Calculations with PBEsol in GPAW 26.7.0 were performed for one candidate at a time, in order to identify among 12 crystals of space group Imm2 that contain silicon one whose density is 6.2 g/cm³, within 0.2 g/cm³. Known values of mean atomic mass for the candidates are given in the table.

```
candidate	mean atomic mass (u)
Co3NiRuSi10	41
SiSn	73
W5Si9Ge	83
CoPtRuSi6	58
SnSiO4	35
HfWSi2O8	46
Lu2Al2SiGe	84
Co3PdRuSi10	44
Si3GeSn2	66
Si5GeC4	26
ZrHfSi2SeS	73
Li2SiTe3	71
```

The selection was guided by earlier results for crystals of space group Imm2 that contain silicon, in which a higher mean atomic mass is mostly accompanied by a higher density. The search was begun with W5Si9Ge, for which 10.2 g/cm³ was obtained. A crystal with a lower mean atomic mass was needed after this high value, and Co3PdRuSi10, at 44 u, was calculated, giving 5.4 g/cm³. The two most recent results, joined by a straight line, point to a mean atomic mass of roughly 50 u. HfWSi2O8, with 46 u, is the nearest remaining candidate, and its calculation gave 7.7 g/cm³. The search was concluded without a match. On the basis of the results obtained and the rule by which the search was guided, the sought crystal would be expected to have a mean atomic mass between 44 u and 46 u, but none of the remaining untried candidates falls in that range. The closest value found was that of Co3PdRuSi10, at 5.4 g/cm³.